## Finding the strain along [001] under uniaxial stress that gives HfN (rock salt) a chosen mean nearest-neighbour distance

The goal here is to find the strain along [001] under uniaxial stress at which HfN (rock salt) has a mean nearest-neighbour distance of 2.2629 Å, within 0.0008 Å. We answer this with SevenNet-l3i5, using SevenNet. Keep in mind that the settings are fixed in advance. Only 0, +1, +2 and +3 % can be used.

We start at 0 %. This gives 2.2686 Å. The first run was made at an extreme setting, and the result was above the target. This leaves settings on one side only. We therefore try +1 % next and obtain 2.2634 Å. With this result close enough to 2.2629 Å, the search ends after two runs.